# Searching crystals that contain antimony for a wanted effective electron mass

Let's search 9 crystals that contain antimony for one whose effective electron mass comes to 0.32 mₑ, within 0.01 mₑ, calculating one candidate at a time with PBEsol+D3(BJ) in GPAW 26.7.0. From earlier calculations we already know the minimum direct gap of each candidate:

| candidate | structure | minimum direct gap (eV) |
|---|---|---|
| Al3SbAsP | P3m1 | 0.77 |
| Al2SbAs | R3m | 0.57 |
| AlGa2Sb3 | P3m1 | 0.48 |
| Al4SbAsP2 | Amm2 | 0.52 |
| NaSbF6 | R-3 | 5.35 |
| Cs2AgSbCl6 | Fm-3m | 2.24 |
| CaMg2Sb2 | P-3m1 | 1.44 |
| B3SbAsP | P3m1 | 1.64 |
| Al3Sb2As | P3m1 | 0.53 |

Going by earlier results for crystals that contain antimony, those whose minimum direct gap is larger mostly have an effective electron mass that is larger. That steers the next pick.

1. The first candidate is Cs2AgSbCl6, and it gives 0.35 mₑ.
2. The result exceeds the target, and the search turns to a smaller minimum direct gap. The choice is B3SbAsP, at 1.64 eV, which yields 0.31 mₑ.

Here we have it: this crystal is the one we wanted.